Which of these 12 crystals of three elements has a Debye temperature of 286.34 K, within 10.00 K? We calculate the Debye temperature one candidate at a time with GAM in VASP. We already have the mean nearest-neighbour distance for all candidates from earlier calculations. Here they are.

```
candidate  structure  mean nearest-neighbour distance (Å)
AgPN2          I-42d                                1.856
SrRhAs      P6_3/mmc                                2.765
Mg6Se5S         C2/m                                2.704
Mg4Se3S        P-43m                                2.536
IrGeP         Pmn2_1                                2.341
Al2CoNi      Heusler                                2.489
NbAl3Ni2      P4/mmm                                2.551
Be3CuS4        P-43m                                2.159
SrIrAs      P6_3/mmc                                2.753
SrCa2Te3       P-3m1                                3.288
NiPt2Sn       P4/mmm                                2.800
SrCa2Se3       P-3m1                                3.060
```

We can use what is known for crystals of three elements. In earlier results, those with a larger mean nearest-neighbour distance mostly had a lower Debye temperature, so that is how we pick.

The first calculation, for NbAl3Ni2, gives a Debye temperature of 548.44 K.

Too high. We move to a larger mean nearest-neighbour distance and take SrCa2Te3, with 3.288 Å, which gives 218.49 K.

Drawing a line through the last two points, the target sits near a mean nearest-neighbour distance of 3.136 Å. SrCa2Se3 comes closest with 3.060 Å and gives 289.55 K.

This is the crystal we were after, found after three runs.